**Matching a prescribed formation energy within crystals that contain zirconium**

Among 10 crystals that contain zirconium, one with a formation energy of −3.01 eV/atom within 0.10 eV/atom is sought. Candidates are calculated one after another using r2SCAN in the unnamed plane-wave code.

The candidates and their previously known mean atomic mass are as follows.

| candidate | structure | mean atomic mass (u) |
|---|---|---|
| ZrSiO4 | I4_1/amd | 30.6 |
| ZrHfTi2Si4 | P-1 | 59.7 |
| BaSrZrSnO6 | F-43m | 53.1 |
| ZrHfC | R3m | 93.9 |
| ZrTi3O8 | Cmmm | 30.2 |
| Zr3TiO8 | I4/mmm | 37.5 |
| BaCaZr2O6 | Fm-3m | 45.6 |
| ZrHfSi2 | P2_1/m | 81.5 |
| Zr3GeO8 | I-42m | 39.5 |
| BaSrZrPdO6 | F-43m | 51.9 |

Among crystals that contain zirconium, a higher mean atomic mass has in earlier results mostly gone together with a higher formation energy, and the selection follows this relation.

Calculated first, BaCaZr2O6 has a formation energy of −3.49 eV/atom. This is too low, so a crystal with a higher mean atomic mass is taken next: BaSrZrSnO6, whose mean atomic mass is 53.1 u. It gives −3.04 eV/atom. This crystal thus meets the target of −3.01 eV/atom within the tolerance and ends the search after two runs.